Target: an ionisation energy of 5.83 eV, within 0.06 eV, among 10 films with (010) faces that contain sulfur. Candidates are computed one by one using LDA in GPAW.

Below are the band gaps of the candidates, as found in earlier calculations.

\begin{tabular}{lrrr}
\hline
candidate & crystal structure & film & band gap (eV) \\
\hline
HfSnS3(010) & Pnma & 7.4 Å & 1.45 \\
MgZn2TeS2(010) & – & 12 Å, Te at the surface & 1.10 \\
ZnCdHgS3(010) & Imm2 & 5.9 Å & 1.31 \\
ZnCd2SeS2(010) & Cm & 6.0 Å & 1.71 \\
MgZn2SeS2(010) & – & 12 Å, Se at the surface & 2.11 \\
ZnHg2Te2S(010) & – & 13 Å, S at the surface & 0.24 \\
Ge5Te4S(010) & Cm & 8.1 Å & 0.55 \\
GeSnS2(010) & Cm & 5.8 Å & 0.23 \\
K2PtS2(010) & Immm & 13.7 Å & 0.54 \\
ZrPbS3(010) & Pnma & 7.4 Å & 1.52 \\
\hline
\end{tabular}

Among films with (010) faces that contain sulfur, a larger band gap has mostly gone with a higher ionisation energy in earlier results. The choice follows this.

We start with ZnHg2Te2S(010), which gives 5.24 eV.

Since the value is too low, we pick Ge5Te4S(010) with its larger band gap (0.55 eV) and obtain 4.85 eV.

The result for Ge5Te4S(010) moved away from the target, against the rule of thumb, so the band gap is not all that counts. The search continues. Since the value is too low, we pick HfSnS3(010) with its larger band gap (1.45 eV) and obtain 6.08 eV.

By a straight line through the last two results, the target lies at a band gap of about 1.27 eV. The closest remaining crystal, ZnCdHgS3(010) (1.31 eV), gives 5.81 eV.

That is within tolerance. This crystal is the one looked for, and the search ends.